**Finding the strain along [001] under uniaxial stress that gives W2C (Pbcn) a chosen volume per atom**

The task is to find the strain along [001] under uniaxial stress at which W2C (Pbcn) has a volume per atom of 12.58 Å³. A result within 0.01 Å³ counts. We use PET-OMat-S in UPET 0.3.1. Runs are possible at -1.6, -0.8, 0, +0.8 and +1.6 %, and at no other setting.

Our starting point is 0 %. There the value is 12.66 Å³.
Physics tells us that stretching a crystal usually gives it more volume. The value is too high, so we step to −1.6 %. The result is 12.58 Å³.
The result lies within the tolerance. The search is over after two runs.